### TaNbCN (P-6m2): biaxial strain in the (0001) plane needed for a given strain normal to the plane

Target: a strain normal to the plane of 0.69 % (within 0.06 %) for TaNbCN (P-6m2). The biaxial strain in the (0001) plane is varied and each setting is calculated with PBEsol in Quantum ESPRESSO. The entries for this crystal cover -2, -1, +1 and +2 % and no other settings.

The search begins at +2 % with a result of −0.60 %. The current result is too low, and a crystal that is stretched in a plane usually gets thinner across it. The search therefore moves to −1 %. This gives 0.33 %. The last two results, joined by a straight line, point to about −2.2 %. At −2 %, the nearest setting, the result is 0.68 %. This is within the tolerance of the target, and the search ends after three runs.

All runs described above are listed below in the order in which they were made.

| strain (%) | normal strain (%) |
|---|---|
| 2 | −0.60 |
| −1 | 0.33 |
| −2 | 0.68 |